**A crystal with the wanted Young's modulus among crystals of four elements**

Here is how I searched 10 crystals of four elements for a Young's modulus of 222.08 GPa, within 10.00 GPa. The runs used PET-OMAD-S in UPET 0.3.1, one candidate at a time.

These are the volumes per atom from earlier calculations, one per candidate.

```
candidate,structure,volume per atom (Å³)
Zn3AlPt3Sn,Amm2,15.224
TaAl7CuW2,Cm,14.841
Zr3HfCN3,Pm-3m,11.898
MgZn2CdS4,I-42m,21.315
Ga5InAs4N2,Pm,19.168
HfTaVN3,P3m1,10.129
Al5SbAs2P2,R3m,22.954
Cd2SnPb2Se5,R3m,25.441
AlGa2As2P,I-4m2,21.882
Li4Al3GaC4,P-43m,9.852
```

For crystals of four elements, earlier results show a clear trend. A larger volume per atom usually means a lower Young's modulus. So I picked candidates with that in mind.

1. The first candidate was Zr3HfCN3. Its Young's modulus came out at 363.86 GPa.
2. The result was above the target. So I went to a larger volume per atom and chose MgZn2CdS4 (21.315 Å³). That gave 63.43 GPa.
3. Drawing a straight line through the last two points gives a volume per atom of roughly 16.342 Å³. Zn3AlPt3Sn, at 15.224 Å³, is the nearest one left. It gave 68.60 GPa.
4. Too low. Next was TaAl7CuW2, with a smaller volume per atom of 14.841 Å³. The result was 224.89 GPa.

That matches 222.08 GPa within the tolerance. This is the one. It took four runs.